# Dependence of the uniaxial stress of Cd6Te2SeS3 (P3m1) on strain along [11-20] under uniaxial stress

The aim is the strain along [11-20] under uniaxial stress that brings the uniaxial stress of Cd6Te2SeS3 (P3m1) to -0.5 GPa within 0.1 GPa. The calculations use Stillinger-Weber in LAMMPS. Calculations are available only at -1.5, -0.75, +0.75 and +1.5 %.

Starting at +1.5 %, we obtain 1.1 GPa. The value so far is too high. Since more stretching needs more tensile stress, the next run used +0.75 %, which gave 0.5 GPa.

The linear estimate from the last two runs places the target near -0.50 %. We run at -0.75 %, the closest available setting, and obtain -0.5 GPa. This result lies within the tolerance, which ends the search after three runs.